Searching among crystals of space group C2/m that contain oxygen for a crystal with a chosen density

Among 13 crystals of space group C2/m that contain oxygen, the aim is to find a crystal with a density of 3.58 g/cm³, within 0.20 g/cm³. Each candidate is calculated in turn, using PBE in CP2K. Each candidate's mean atomic mass is already known and serves as a guide. The values are listed below.

| candidate | mean atomic mass (u) |
|---|---|
| NaVO2 | 26.48 |
| Si3SnO8 | 27.58 |
| V2Cd2O7 | 39.88 |
| Y2Ge2O7 | 39.55 |
| ScAlO3 | 23.99 |
| BaHf2O5 | 71.79 |
| NiH4Cl2O2 | 18.40 |
| In2Si2O7 | 36.16 |
| YGaO3 | 41.33 |
| Sc2Si2O7 | 23.46 |
| Sr6ZnRu2O12 | 46.92 |
| ZrHf3O8 | 62.89 |
| HfGa4O8 | 45.03 |

Since, among crystals of space group C2/m that contain oxygen, the density has mostly been higher where the mean atomic mass is higher, the workflow takes this into account when choosing the next candidate.

The first calculation, for Y2Ge2O7, yields 4.52 g/cm³. With the last result too high, Si3SnO8 is chosen next for its lower mean atomic mass of 27.58 u. Its calculation gives 5.04 g/cm³. For Si3SnO8 the value moved away from the target, which the rule of thumb did not predict. The mean atomic mass therefore does not decide the outcome alone, and the search continues. With the last result too high, Sc2Si2O7 is chosen next for its lower mean atomic mass of 23.46 u. Its calculation gives 3.31 g/cm³. A straight line through the last two results puts the target at a mean atomic mass of about 24.10 u. Of the remaining candidates, ScAlO3 comes closest with 23.99 u, and it gives 3.47 g/cm³. Since the result lies within the tolerance around the target of 3.58 g/cm³, this crystal is the one sought, and the search is complete.